Which of these 12 crystals that contain chromium has a maximum atomic orbital moment of 0.025 μB, to within 0.001 μB? To find out, we calculate the maximum atomic orbital moment for one candidate at a time, using PBEsol+SOC in VASP 6.6.1. The atomic positions and cell shapes come from an earlier relaxation with PBEsol. Here are the candidates together with their maximum atomic spin moments, taken from earlier calculations.

```
candidate,structure,max. spin moment of an atom (μB)
TiCrO3,R3c,2.1
CrCoGe,P6_3/mmc,1.7
CrCo2Ge,Heusler,2.1
CrBiO3,R3c,2.6
Mn8Cr,I4/mmm,1.0
SrCrO2,P4/mmm,2.6
MnCrGe,P6_3/mmc,1.1
CrB2,P6/mmm,0.7
CrSbO3,R3c,2.6
Cr2CoSe4,C2/m,2.9
CrRh3,Cu3Au type,1.7
CrNiGe,P6_3/mmc,1.7
```

Among crystals that contain chromium, a larger maximum atomic spin moment mostly goes together with a larger maximum atomic orbital moment, as earlier results show. This gives us a useful hint for choosing the next candidate. We start with CrBiO3, whose maximum atomic orbital moment comes out as 0.044 μB. Since the value exceeds the target, the next candidate should have a smaller maximum atomic spin moment. The calculation for CrCoGe, whose maximum atomic spin moment is 1.7 μB, gives 0.027 μB. The result is above the target. Moving to a smaller maximum atomic spin moment leads to Mn8Cr, whose maximum atomic spin moment is 1.0 μB. The calculation gives 0.005 μB. Too low, so next comes MnCrGe with a larger maximum atomic spin moment of 1.1 μB, giving 0.024 μB. Because this result is within the tolerance, this crystal is the one we were looking for.